I search 8 sheets that contain tantalum for a work function of 6.0 eV, allowing 0.1 eV. One candidate at a time, I compute the work function with r2SCAN+D3(BJ) in the unnamed plane-wave code. I start from the mean nearest-neighbour distances found in earlier calculations, listed here for each candidate.

```
candidate           form  mean nearest-neighbour distance (Å)
TaMo4Se10   single layer                               2.5312
HfTaNb2S8   single layer                               2.4704
TaWMoS6         2 layers                               2.4091
Ta3NbS8     single layer                               2.4666
TaMo3Se8    single layer                               2.5343
ZrTaSn2Se8      2 layers                               2.6376
Ta5Te2          2 layers                               2.8706
Hf3TaSe6S2  single layer                               2.5831
```

I choose using a trend from earlier results for sheets that contain tantalum: where the mean nearest-neighbour distance is larger, the work function is mostly smaller.

1. My first choice is TaMo3Se8, which gives 5.5 eV.
2. Too low. I move to a smaller mean nearest-neighbour distance and choose TaWMoS6 (2.4091 Å), which gives 5.9 eV.

This crystal is the answer, and I need no further candidates.